We seek the share of As replaced by N at which GaAs (zinc blende) has a longitudinal speed of sound of 5.5 km/s, to within 0.1 km/s. The longitudinal speed of sound is calculated with PBEsol using VASP. Consider only 0, 25, 50, 75 and 100 %, since runs at any other setting are not possible here.

The first run, at 0 %, gives 4.9 km/s. At the outermost setting the value is too low. The remaining candidates all lie on one side, and the next is 25 %. This run gives 5.1 km/s. Drawing a straight line through the last two results puts the target near 75 %. The closest setting available is 75 %. It gives 6.3 km/s. A straight line through the last two runs reaches the target at about 42 %. The nearest available setting is 50 %, which gives 5.5 km/s. The result is within the tolerance of the target value, so no further run is needed. The search took four runs.

The following table lists each run in turn, from first to last.

| share replaced (%) | longitudinal speed of sound (km/s) |
|---|---|
| 0 | 4.9 |
| 25 | 5.1 |
| 75 | 6.3 |
| 50 | 5.5 |